This search goes through 12 films that contain tellurium, calculating one ionisation energy at a time with PBEsol in the unnamed plane-wave code, until one comes within 0.04 eV of 5.34 eV.

The band gap of each candidate is known from earlier calculations and is listed below.

| candidate | crystal structure | film | band gap (eV) |
|---|---|---|---|
| TlBiTe2(11-20) | R-3m | 4.5 Å | 1.0 |
| ZnCd3HgTe5(010) | Cm | 9.1 Å | 1.3 |
| Lu2Tl5Bi3Te10(11-20) | – | 11 Å, Lu at the surface | 0.4 |
| PbTe(001) | rock salt | 19.3 Å | 0.9 |
| Cs2TeCl6(111) | Fm-3m | 12.1 Å | 2.7 |
| MgZn2Cd2Te5(11-20) | R3m | 6.7 Å | 1.7 |
| Zn2CdTe3(100) | I-4m2 | 4.4 Å | 2.0 |
| Zn4TeSe2S(11-20) | P3m1 | 8.0 Å | 2.0 |
| ZnCdTe2(010) | Cm | 4.4 Å | 2.2 |
| Ag2SnTe2Se(010) | Cmc2_1 | 13.4 Å | 0.3 |
| ZnSnTeSe(11-20) | R3m | 8.1 Å | 1.0 |
| La2SbTe3(100) | P4/nmm | 8.8 Å | 0.3 |

For films that contain tellurium, a larger band gap has mostly gone together with a higher ionisation energy in earlier results, and this helps us decide which candidate to try.

First, we calculate ZnCd3HgTe5(010). The result is 5.18 eV. That is too low. Moving to a larger band gap, we take MgZn2Cd2Te5(11-20), whose band gap is 1.7 eV. Its result is 5.32 eV. With a result this close to 5.34 eV, this crystal is the answer, found after two runs.